## Finding the strain along [11-20] under uniaxial stress that gives Sr3P2O8 (R-3m) a chosen effective hole mass

This section searches for the strain along [11-20] under uniaxial stress that gives Sr3P2O8 (R-3m) an effective hole mass of 1.948 mₑ, within 0.006 mₑ, using PBEsol in Quantum ESPRESSO. The workflow can run calculations only at -1, 0, +1 and +2 %.

A first run at +1 % yields 1.977 mₑ. The result lies above the target. A second run at 0 % is needed to find the direction, and it gives 1.963 mₑ. The linear estimate from the last two runs is about -1.1 %, so the next run is at -1 %, the nearest available setting. It gives 1.947 mₑ. This meets the target within the tolerance, and the search is complete after three runs.